The band gap of NaLaZn2Cd2P4 (Pm) depends on the strain along [010] under uniaxial stress. Target: 0.598 eV, tolerance 0.009 eV. Each run is a PBEsol calculation in VASP 6.6.1. The run grid is fixed at 0, +1, +2 and +3 %. Points between these settings cannot be run.

The first run is at 0 %. It gives 0.711 eV. Run one was made at an extreme setting and came out too high. That leaves settings on one side only. +1 % is next, with a result of 0.659 eV. A straight line through the last two runs reaches the target at about +2.2 %. The nearest available setting is +2 %. It gives 0.600 eV. That meets the target of 0.598 eV within the tolerance. No further runs are needed.

Table of all runs, in the order performed:

```
strain (%)	band gap (eV)
0	0.711
1	0.659
2	0.600
```